At which share of Na replaced by K does the volume per atom of NaH (rock salt) come to 15.8 Å³, within 0.4 Å³? To answer this, PBEsol+D3 calculations are run in SIESTA at several settings. The set of settings for which runs can be carried out is fixed to 0, 25, 50, 75 and 100 %.

The starting point is 75 %, and the result there is 19.8 Å³. The value is too high. Since one run alone does not tell which direction lowers it, a second run follows at 100 %, giving 21.6 Å³. A straight line through the last two runs reaches the target at about 19 %. The nearest available setting is 25 %, which gives 15.8 Å³. The run at 25 % gives 15.8 Å³, which meets the target of 15.8 Å³. The search took three runs.